I looked for a crystal among 12 point defects in crystals that contain rhenium with a substitution energy of 3.311 eV, within 0.100 eV, calculating the substitution energy for one candidate at a time with PET-OMat-S in UPET 0.3.1.

From earlier calculations, I have the following values of change in volume per atom for the candidates.

```
candidate  crystal structure                                                             defect  change in volume (%)
ReB2                P6_3/mmc                                         Al-doped, cell of 24 atoms                   4.4
Na2Re2AsP               P4mm  Te-doped, +3% biaxial strain in the (001) plane, cell of 24 atoms                   2.1
TiTaRe2              Heusler                                          W-doped, cell of 32 atoms                   0.2
Pd3Ru3Re2               C2/m                                         Au-doped, cell of 32 atoms                   0.8
TiReSi                 P-62m                                         Ag-doped, cell of 27 atoms                   1.0
Ti2RuRe              Heusler                                          V-doped, cell of 32 atoms                   0.3
MgTaZnRe               F-43m                                         Cr-doped, cell of 32 atoms                  −0.1
Re2B                  I4/mcm                                         Fe-doped, cell of 24 atoms                  −1.3
ReMoTe2S2               Imm2                                         Bi-doped, cell of 24 atoms                   8.7
Re2MoSe4                  P1                                          W-doped, cell of 28 atoms                   0.1
TaRe                    Cmmm                                         Mn-doped, cell of 32 atoms                  −0.5
ReSi                   P2_13                                         Cd-doped, cell of 32 atoms                   1.2
```

I picked the next candidate using a trend seen in earlier results for point defects in crystals that contain rhenium, where those with a larger change in volume per atom mostly also have a higher substitution energy.

Starting with Mn-doped TaRe, I obtain 0.434 eV. Since the result falls short of the target, the next candidate has a larger change in volume per atom. I took Al-doped ReB2 (4.4 %) and obtained 3.303 eV. That is within the tolerance of the target, and I stopped the search at this crystal.